Strain along the line at right angles to a shortest lattice vector under uniaxial stress as a handle on the maximum zone-centre phonon frequency without LO shift of ZrS2 (single layer)

In this exercise, the strain along the line at right angles to a shortest lattice vector under uniaxial stress is varied until the maximum zone-centre phonon frequency without LO shift of ZrS2 (single layer) lies within 0.60 cm⁻¹ of 309.49 cm⁻¹. The maximum zone-centre phonon frequency without LO shift is calculated with MACE-MPA-0 in MACE. You may choose from 0, +1.2, +2.4 and +4.8 %, and no other settings are possible.

A first calculation at 0 % yields 312.44 cm⁻¹. Since the starting setting was an extreme one and its result came out too high, the search can only move in one direction. Trying +1.2 % gives 309.28 cm⁻¹. With this, the result is within the tolerance and we stop after two runs. Exactly 309.49 cm⁻¹ corresponds, by interpolation between the runs, to about +1.12 %.